Calculations with PBE in VASP 6.6.1 are used to find the shear strain between [010] and [100] at which the mean nearest-neighbour distance of TaNbP2 (Imm2) matches 2.539 Å, with a tolerance of 0.002 Å. Runs were possible at 0, +1.5, +3 and +4.5 % only, and the discussion below is confined to these settings.

Beginning at +1.5 %, the first run returns 2.528 Å. This value is below the target, and a single run does not reveal in which direction the setting should change. A second calculation is therefore made at +3 %, giving 2.512 Å. Drawing a straight line through the two most recent results, the target would be met at approximately +0.5 %. The calculation is therefore made at 0 %, the nearest available setting, and gives 2.538 Å. The deviation from the target is within the tolerance. The search is accordingly complete after three runs.